### Adjustment of pressure toward a set volume per atom for Sn (diamond)

The volume per atom of Sn (diamond) was to be brought to 31.89 Å³, within 0.20 Å³, by choosing the pressure. Each run used LDA in SIESTA. Runs were possible only at 0, 2, 4 and 6 GPa.

The search started at 0 GPa, which gave 34.30 Å³. It is known that pressure lowers the volume per atom. Because the current value was too high, 2 GPa was chosen next. It gave 32.94 Å³. A straight line through the last two runs reached the target at about 3.5 GPa. The nearest available setting, 4 GPa, gave 31.84 Å³. The result fell inside the tolerance, so no further runs were made. The search took three runs.